### Searching crystals that contain selenium for a target mean nearest-neighbour distance

This section identifies which of 12 crystals that contain selenium has a mean nearest-neighbour distance of 2.8840 Å, within 0.0200 Å. We calculated candidates one by one with r2SCAN in VASP.

The table lists the mean atomic mass of each candidate, which was already known.

| candidate | structure | mean atomic mass (u) |
|---|---|---|
| ZnCd2HgSe4 | Pm | 100.8 |
| Pb5Se2S3 | Immm | 129.0 |
| GaSe | I4/mcm | 74.3 |
| NaCu4Se4 | P-3m1 | 65.9 |
| Mg2ZnCdSeS3 | Cm | 50.2 |
| MoSnSe4 | Imma | 88.4 |
| Mg3ZnTeSe3 | Imma | 62.9 |
| Pb6SeS5 | P-3m1 | 123.5 |
| MgHgSe2 | P3m1 | 95.7 |
| RhPSe | P2_13 | 71.0 |
| GeSe | rock salt | 75.8 |
| Cd2PbSe3 | P-3m1 | 111.5 |

The choice of candidates followed a trend from earlier results for crystals that contain selenium. In these, the mean atomic mass and the mean nearest-neighbour distance mostly rise together.

The first candidate is Pb6SeS5. Its mean nearest-neighbour distance is 2.9976 Å.

To lower the result, we chose Cd2PbSe3, whose mean atomic mass is lower (111.5 u). This gives 2.8914 Å.

This crystal meets the target of 2.8840 Å, and the search ends.